Searching crystals that contain zinc for a given effective electron mass

Take 9 crystals that contain zinc. We're looking for an effective electron mass of 0.177 mₑ, to within 0.010 mₑ. We compute one candidate at a time, with PBEsol+D3(BJ) in SIESTA. Here is what earlier calculations give for the minimum direct gap of each candidate.

| candidate | structure | minimum direct gap (eV) |
|---|---|---|
| Zn5Se2S3 | R3m | 1.822 |
| Zn3HgSe2S2 | Pmm2 | 0.861 |
| ZnCd4Se5 | I-4m2 | 0.770 |
| ZnCdAsI | P3m1 | 0.407 |
| ZnSnO3 | R32 | 1.187 |
| ZnS | wurtzite | 2.542 |
| Zn2CdHgS4 | P3m1 | 0.800 |
| ZnSnO2 | P2_1/m | 1.514 |
| Zn3Pb3Te5S | P3m1 | 1.215 |

Earlier results for crystals that contain zinc show a pattern. Those with a larger minimum direct gap mostly have a larger effective electron mass. We use that to pick the next candidate.

Let's begin with Zn3HgSe2S2. We get 0.096 mₑ. Too low. So next we want a larger minimum direct gap. That's Zn3Pb3Te5S, at 1.215 eV. It gives 0.465 mₑ. The value is too high, so we move to a smaller minimum direct gap. We take ZnSnO3 (1.187 eV) and get 0.178 mₑ. That does it. The value for ZnSnO3 is 0.178 mₑ, within range of 0.177 mₑ.